## Minimum direct gap among crystals that contain silicon

Our aim was to find a candidate among 12 crystals that contain silicon with a minimum direct gap within 0.2 eV of 5.5 eV. The calculations were done one crystal at a time in VASP with PBE+rVV10L. The geometries were relaxed first, using PBEsol, and then kept fixed for these calculations.

To guide the search, the table shows the known mean atomic mass of each candidate.

| candidate | mean atomic mass (u) |
|---|---|
| Si2CO6 (C2) | 18.2 |
| HfSi5C6 (P3m1) | 32.6 |
| Si3Ge3N8 (Pm) | 29.6 |
| Al3Si6N11 (P4bm) | 20.2 |
| Zr3Si3N8 (R3) | 33.6 |
| SiO2 (Pbcn) | 20.0 |
| SiC (P6_3mc) | 20.0 |
| SiGeN2O (Cc) | 28.9 |
| Ru2SiGe (P2_1) | 75.7 |
| In2SiGeO7 (Cm) | 40.2 |
| SiO2 (P3_221) | 20.0 |
| SiO2 (P4_12_12) | 20.0 |

Earlier results for crystals that contain silicon show that those with a higher mean atomic mass mostly have a smaller minimum direct gap. We used this to guide which candidate to try.

First we calculated SiGeN2O: 3.8 eV. This is lower than we want, so we went to Si2CO6, whose mean atomic mass of 18.2 u is lower. We get 6.4 eV. From a straight line through the last two results, the target lies at a mean atomic mass of about 21.9 u. The nearest candidate left is Al3Si6N11, with 20.2 u, giving 1.2 eV. The value is below the target, so we picked SiO2 (Pbcn), which has a lower mean atomic mass (20.0 u). Its result is 5.6 eV. Since this is within the tolerance of the target, we can stop here.